Target: a volume per atom of 24.66 Å³ for PbS (rock salt), within 0.20 Å³. Setting varied: pressure. Method: PBEsol in the unnamed code. For this question, the choice is limited to -2, -1, 0, 0.3, 0.7, 1.5, 3, 5 and 10 GPa, since those are the only settings at which runs are possible.

Run 1 is at 0 GPa and yields 25.71 Å³.

At this point the result is too high. It is known that pressure lowers the volume per atom. Following that, the next run uses 0.7 GPa, and the value there is 25.42 Å³.

Drawing a straight line through the last two results, the target falls at about 2.53 GPa. The nearest setting we can use is 3 GPa. It gives 24.56 Å³.

This falls inside the tolerance, so no further runs are needed. In total the search took three runs.